We seek the biaxial strain in the (0001) plane at which K4ZnP2 (R-3m) has a volume per atom of 34.994 Å³, to within 0.100 Å³, and determine it with PBEsol calculations in the unnamed plane-wave code. Only a discrete set of settings can be examined here, namely 0, +1.5, +3 and +4.5 %.

We begin at 0 % and obtain 33.245 Å³.

It helps here to recall that stretching a crystal usually gives it more volume. The value obtained so far is too low, so the next run uses +3 %, on the side this indicates, and yields 34.925 Å³. The target of 34.994 Å³ is thus met within the tolerance, and the search ends.